### Screening crystals that contain niobium for a target density

We look for a crystal among 13 crystals that contain niobium whose density is 4.21 g/cm³, to within 0.30 g/cm³. Each candidate is calculated in turn, using PET-MAD-S 1.6 in UPET.

Below, the candidates are listed with their known mean atomic mass.

```
candidate	structure	mean atomic mass (u)
Nb3S4	P6_3/m	58.14
TiNb	CsCl type	70.39
NbMoN2	Pnnm	54.22
Ta3Nb	Fm-3m	158.94
Ta2NbCN2	Amm2	82.47
Nb2Al2CN3	Cmmm	36.73
NaNbO3	R3m	32.78
ZrHf3NbC3N2	Imm2	78.36
TiNb3N4	P-6m2	47.83
NbMo3N4	C2/m	54.60
KNbO3	R3m	36.00
NbC	zinc blende	52.46
NbGe	rock salt	82.77
```

The choice of candidates follows a trend seen in earlier results for crystals that contain niobium. In these, a higher mean atomic mass usually comes with a higher density.

The first candidate is Ta3Nb. Its density comes out as 14.51 g/cm³. Too high, so we move to a lower mean atomic mass. The candidate is NbC, at 52.46 u. The calculation yields 6.17 g/cm³. The value is above the target. The next candidate needs a lower mean atomic mass. NaNbO3 has 32.78 u and gives 4.38 g/cm³. This is the crystal that was looked for. No further candidates need to be checked.